Calculations with PET-OMat-S+D3(BJ), performed in UPET 0.3.1, are used to locate the biaxial strain in the (0001) plane at which WMoS4 (P-6m2) has a strain normal to the plane of −0.39 %, within 0.08 %. Calculations are available only at the following settings: -2, -1, +1 and +2 %.

An initial run is made at −1 %, and it gives 0.39 %. It is well established that a crystal that is stretched in a plane usually gets thinner across it. As the current result was too high, the setting +2 % was the sensible next choice, and it returned −0.85 %. A linear estimate from the two most recent results points to roughly +0.9 %. The closest setting that can be used is +1 %, and it yields −0.41 %. The result falls within the tolerance, which concludes the search.